### Selecting a crystal by minimum direct gap among crystals of space group I-42d

r2SCAN calculations in VASP 6.6.1 are run one candidate at a time to find which of 11 crystals of space group I-42d has a minimum direct gap of 4.5 eV, within 0.1 eV. Values of the mean nearest-neighbour distance from earlier calculations are collected below for all candidates.

```
candidate  mean nearest-neighbour distance (Å)
LiInTe2                                  2.777
Mg2TeS                                   2.549
LiAlTe2                                  2.664
CuInS2                                   2.356
Sc2SnTe                                  2.834
LiGaTe2                                  2.664
GePbH2O4                                 1.453
CdZnS2                                   2.391
ZnCdTe2                                  2.699
BeSiN2                                   1.749
Be2SeS                                   2.148
```

Guiding the choice here is a trend from earlier results for crystals of space group I-42d, in which a larger mean nearest-neighbour distance mostly comes with a smaller minimum direct gap.

Starting with LiAlTe2, the minimum direct gap comes out as 2.8 eV.

Since the result is too low, Be2SeS is chosen for its smaller mean nearest-neighbour distance (2.148 Å). It gives 3.3 eV.

BeSiN2 follows, as its mean nearest-neighbour distance of 1.749 Å is smaller and the last result was too low. The result is 4.2 eV.

From a linear estimate through the last two results, the target lies near a mean nearest-neighbour distance of 1.616 Å. The closest remaining candidate is GePbH2O4, at 1.453 Å, giving 4.5 eV.

That value lies within the tolerance, and the search among crystals ends here after four runs.